For TaSO (Pmn2_1), where does the density hit 8.46 g/cm³, to within 0.02 g/cm³, as we vary the pressure? We find out with PET-OMat-S in UPET. We're limited here, because the only settings available for a run are 0, 1.5, 3 and 6 GPa.

The first run is at 3 GPa, and it comes out at 8.26 g/cm³. The value so far is too low, and since pressure raises the density, the next setting to try is 6 GPa, which gives 8.46 g/cm³. So we have hit the target of 8.46 g/cm³ within the tolerance, and it took two runs in total.